At which biaxial strain in its plane does ZrHfSe4 (single layer) have a film height of 3.17 Å, within 0.01 Å? The calculations below, done with PBE in GPAW, answer this. We can only run the calculations at 0, +1, +2 and +3 %.

At +2 %, the first run gives 3.09 Å. This is below the target, and the direction is not yet known. A second run at +3 % gives 3.06 Å.

The last two runs give a linear estimate of about -0.7 %. The next run is at 0 %, the nearest setting, and gives 3.16 Å. This lies within the tolerance of the target, which ends the search.

All runs described above are listed below in the order they were made.

| strain (%) | height (Å) |
|---|---|
| 2 | 3.09 |
| 3 | 3.06 |
| 0 | 3.16 |